A target Young's modulus among crystals of space group Cm

Question: which of 16 crystals of space group Cm has a Young's modulus of 80 GPa, within 2 GPa? The Young's modulus is calculated with Stillinger-Weber in LAMMPS, one candidate at a time.

Each candidate's mean nearest-neighbour distance, taken from earlier calculations:

| candidate | mean nearest-neighbour distance (Å) |
|---|---|
| Cd6SeS5 | 2.5316 |
| Zn4HgSe2S3 | 2.4010 |
| ZnCd4Se4S | 2.5312 |
| Hg4TeSeS2 | 2.5806 |
| Cd6TeSe4S | 2.6034 |
| Cd3HgTe3S | 2.6703 |
| Cd5SeS4 | 2.5337 |
| Zn3Cd2Te3Se2 | 2.5572 |
| Zn5CdTe3Se3 | 2.5203 |
| Hg7Te5Se2 | 2.7154 |
| Hg4Se3S | 2.5852 |
| Zn10TeSe8S | 2.4444 |
| ZnCd6Te6S | 2.6852 |
| Hg6TeSe2S3 | 2.5748 |
| Zn7Hg2Te6S3 | 2.5229 |
| Zn2Cd2HgSeS4 | 2.4363 |

The choice is guided by earlier results for crystals of space group Cm: a larger mean nearest-neighbour distance has mostly come with a lower Young's modulus.

First candidate: Cd6TeSe4S, with a Young's modulus of 75 GPa.

To go up, the next choice is Hg6TeSe2S3, whose mean nearest-neighbour distance of 2.5748 Å is smaller. It gives 53 GPa.

The result for Hg6TeSe2S3 moved away from the target, against the rule of thumb, so mean nearest-neighbour distance is not all that counts. The search goes on. Since the result falls short of the target, the next candidate is chosen with a smaller mean nearest-neighbour distance. This is Zn2Cd2HgSeS4, with a mean nearest-neighbour distance of 2.4363 Å, and its calculation yields 88 GPa.

A straight line through the two latest results reaches the target at a mean nearest-neighbour distance of about 2.4680 Å. Next is Zn10TeSe8S, the closest left at 2.4444 Å, giving 80 GPa.

This crystal fits the target, so the search stops here.